Finding the biaxial strain in the (11-20) plane that gives Mg4Zn3O7 (R3m) a chosen band gap

At which biaxial strain in the (11-20) plane does the band gap of Mg4Zn3O7 (R3m) equal 3.315 eV, within 0.010 eV? Calculations with r2SCAN in VASP settle it. Settings are fixed in advance. They are -4.5, -3, -1.5 and 0 %, and runs are possible at these only.

The opening run uses 0 %. It yields 3.044 eV. Run one sat at the edge of the available settings. It came out too low. The remaining candidates all lie on one side. Next is −1.5 %. Its value is 3.144 eV. The last two runs define a straight line. It meets the target near −4.1 %. The run is made at −4.5 %, the nearest setting, and gives 3.319 eV. This lies within the tolerance. The search took three runs.